**Finding the pressure at which WSi2 (I4/mmm) has the desired density**

Calculations with r2SCAN, run in VASP, are used to find the pressure that gives WSi2 (I4/mmm) a density of 10.021 g/cm³ within 0.010 g/cm³. Calculations are possible at 0, 1.5, 3, 4.5 and 6 GPa and at no other settings.

A first run is made at 0 GPa. It gives 9.893 g/cm³. It is known that pressure raises the density. With the current value too low, this points to 1.5 GPa as the next setting, which gives 9.956 g/cm³. A straight line through the last two runs reaches the target at about 3.0 GPa. The nearest setting available is 3 GPa, which gives 10.018 g/cm³. This agrees with the target of 10.021 g/cm³ within the tolerance. The search stops.